Finding the pressure that gives InCd2Ag4Pd (R-3m) a chosen density

The density of InCd2Ag4Pd (R-3m) is to be brought to 10.214 g/cm³, within 0.030 g/cm³, by choosing the pressure. PBE calculations in SIESTA 5.4.2 are used. The possible settings are 0, 1.5, 3, 4.5 and 6 GPa. Values between them were not calculated.

A first calculation at 0 GPa yields 9.619 g/cm³. The result so far was too low. Since pressure raises the density, the next run used 1.5 GPa. It gave 9.778 g/cm³. A linear estimate from the last two runs puts the target near 5.6 GPa. The closest setting is 6 GPa, which gives 10.209 g/cm³. This is close enough to the target. The search took three runs in all.